**Searching crystals that contain niobium for a given formation energy**

Among 11 crystals that contain niobium, I searched for a formation energy of -2.480 eV/atom within 0.100 eV/atom, running LDA in SIESTA for one candidate at a time.

The mean nearest-neighbour distance of each candidate is known from earlier calculations:

| candidate | mean nearest-neighbour distance (Å) |
|---|---|
| NbW2CN2 (Cm) | 2.158 |
| Ba2NbO4 (I4/mmm) | 2.199 |
| HfNb3Si4 (Pm) | 2.496 |
| NbPI (P3m1) | 2.596 |
| NbSnS4 (P-6m2) | 2.532 |
| NbO (Pm-3m) | 2.084 |
| NbV3 (P4/mmm) | 2.621 |
| TaNb2CN2 (Immm) | 2.170 |
| Ta2Nb3C2N3 (Amm2) | 2.208 |
| NaNbO3 (Amm2) | 2.022 |
| Nb2MoCN2 (P3m1) | 2.153 |

For crystals that contain niobium, previous results show a trend: larger mean nearest-neighbour distance, mostly higher formation energy. The choice of candidates follows it.

The calculated formation energy of Nb2MoCN2, the first candidate, is -1.029 eV/atom. That is above target. Next is NaNbO3, with a smaller mean nearest-neighbour distance of 2.022 Å. Result: -2.887 eV/atom. From a straight-line estimate the target should lie at a mean nearest-neighbour distance of about 2.051 Å. Next is NbO (2.084 Å), giving -2.446 eV/atom. That is close enough to -2.480 eV/atom to be within the tolerance, so this crystal is the one sought.